Bulk modulus across crystals of three elements: a search for a target value

Which of 15 crystals of three elements has a bulk modulus of 123 GPa, within 7 GPa? We calculate the bulk modulus candidate by candidate with MACE-MPA-0+D3(BJ) in MACE 0.3.16. The table below lists the mean nearest-neighbour distance of each candidate from earlier calculations.

| candidate | mean nearest-neighbour distance (Å) |
|---|---|
| LiSbSe2 (Cm) | 2.674 |
| MgSn5O6 (P4mm) | 2.175 |
| Sc3In2N5 (R-3m) | 2.259 |
| BiSb5Se6 (P3m1) | 2.855 |
| ScTaO4 (Cmmm) | 2.006 |
| LiBiCl4 (C2/m) | 2.619 |
| ZnSnO3 (R3m) | 2.050 |
| SnTeO4 (Cmmm) | 2.111 |
| LiBiBr4 (C2/m) | 2.784 |
| Mg2TeSe (R-3m) | 2.791 |
| AlHO2 (Pnnm) | 1.386 |
| Li2GeS3 (Cmc2_1) | 2.260 |
| MoSeS (P6_3mc) | 2.451 |
| Ga2CdO4 (spinel) | 2.042 |
| Mg3Be2O5 (Imm2) | 1.766 |

Among crystals of three elements, a larger mean nearest-neighbour distance has mostly gone together with a lower bulk modulus in earlier results, and the search makes use of this. For LiSbSe2, the first candidate, we obtain a bulk modulus of 39 GPa. Too low. Next comes MgSn5O6, with a smaller mean nearest-neighbour distance of 2.175 Å. We obtain 51 GPa. Since the result is too low, we go to a smaller mean nearest-neighbour distance: Mg3Be2O5, at 1.766 Å, gives 122 GPa. With its value inside the tolerance around the target of 123 GPa, this crystal completes the search after three runs.